Using PET-OMAD-S in UPET, we search for the share of Hg replaced by Be at which the shear modulus of HgTe (zinc blende) comes to 15.97 GPa, allowing a deviation of 1.00 GPa. The calculations cover only the settings 0, 25, 75 and 100 %.

We start the search at 75 %, which gives 26.23 GPa. We are above the target but cannot yet tell which way to move, so we calculate at 25 % as well. This gives 15.45 GPa. The value falls within the tolerance, which concludes the search.